## Searching films that contain oxygen for a chosen ionisation energy

This page tracks a search among 12 films that contain oxygen. The goal is an ionisation energy of 7.7 eV, give or take 0.2 eV. Candidates are calculated one by one with HISS+SOC in the unnamed plane-wave code. We did not relax the structures again here. They had already been relaxed with HSE06.

Earlier calculations give the band gap of each candidate. The table below lists them.

```json
[
  {"candidate": "InBiO3(11-20)", "crystal structure": "R3c", "film": "11.7 Å", "band gap (eV)": 4.0},
  {"candidate": "Bi2SeO6(110)", "crystal structure": "Ccce", "film": "5.3 Å", "band gap (eV)": 4.6},
  {"candidate": "BiVO4(100)", "crystal structure": "I4_1/amd", "film": "7.3 Å", "band gap (eV)": 4.6},
  {"candidate": "CdSnO3(11-20)", "crystal structure": "R3c", "film": "5.5 Å", "band gap (eV)": 3.2},
  {"candidate": "NbGaO4(010)", "crystal structure": "P2/c", "film": "16.7 Å", "band gap (eV)": 5.3},
  {"candidate": "Ca2PtO4(100)", "crystal structure": "Pbam", "film": "14.3 Å", "band gap (eV)": 2.2},
  {"candidate": "Ba3Lu2O6(101)", "crystal structure": "I4/mmm", "film": "4.2 Å", "band gap (eV)": 4.1},
  {"candidate": "CaSnO3(10-11)", "crystal structure": "R-3", "film": "9.1 Å", "band gap (eV)": 4.7},
  {"candidate": "Ba4P2O(110)", "crystal structure": "Cmce", "film": "13.0 Å", "band gap (eV)": 1.5},
  {"candidate": "TaGaO4(010)", "crystal structure": "P2/c", "film": "11.2 Å", "band gap (eV)": 5.7},
  {"candidate": "HfO2(101)", "crystal structure": "P4_2/nmc", "film": "14.6 Å", "band gap (eV)": 6.7},
  {"candidate": "ScZrTaO6(100)", "crystal structure": "P4_2nm", "film": "7.2 Å", "band gap (eV)": 5.9}
]
```

Among films that contain oxygen, a larger band gap mostly goes with a higher ionisation energy. This comes from earlier results. It helps us pick the next candidate.

The first candidate is TaGaO4(010). Its ionisation energy comes out as 9.4 eV. The result is above the target. The next candidate should have a smaller band gap. We take Bi2SeO6(110), whose band gap is 4.6 eV, and get 7.7 eV. Result: Bi2SeO6(110) gives 7.7 eV, which meets the target.